Control of density in C (diamond) by strain along [001] under uniaxial stress

At which strain along [001] under uniaxial stress does the density of C (diamond) reach 3.55 g/cm³, within 0.01 g/cm³? This is answered by calculations with PBE in VASP 6.6.1. The setting can take only the values -3, -2, -1 and 0 %, and each run uses one of these.

The search starts at -3 %. The result there is 3.58 g/cm³. The current value is too high, and stretching a crystal usually lowers its density. Accordingly, -1 % is chosen next. It gives 3.53 g/cm³. A straight line through the last two points puts the target near -1.8 %. We run at -2 %, the nearest available setting, and obtain 3.55 g/cm³. This meets the target of 3.55 g/cm³ within the tolerance. The search is complete.